The aim is to find the biaxial strain in the (001) plane that gives HfSnO4 (Cmmm) a density of 8.132 g/cm³, within 0.010 g/cm³. This is worked out with a series of calculations using PBEsol in GPAW. The choice is limited to the settings that can actually be calculated, namely -1, -0.5, 0, +0.5 and +1 %.

The search opens at +0.5 %, with a result of 8.031 g/cm³. With the current value too low, we can use a simple physical fact. Stretching a crystal usually lowers its density. Following this, the search moves to −0.5 % and obtains 8.139 g/cm³. With this result inside the tolerance, the search is complete after two runs. Between the runs, an interpolation puts the exact value of 8.132 g/cm³ at about −0.435 %.